# Control of the shear strain between [001] and [100] to set the mean nearest-neighbour distance of FeNi3Pd3Pt (P-4m2)

Calculations with SevenNet-0 (SevenNet) are used to find the shear strain between [001] and [100] that brings the mean nearest-neighbour distance of FeNi3Pd3Pt (P-4m2) to 2.6290 Å, within 0.0005 Å. Calculations are available only at the following settings: 0, +0.75, +1.5 and +2.25 %.

The first run, at 0 %, gives 2.6352 Å. An extreme setting was tried first. Its result was too high, which leaves only the settings on one side of it. Of these, +1.5 % is run next and gives 2.6290 Å. As this is within tolerance of the target value, no further runs are needed.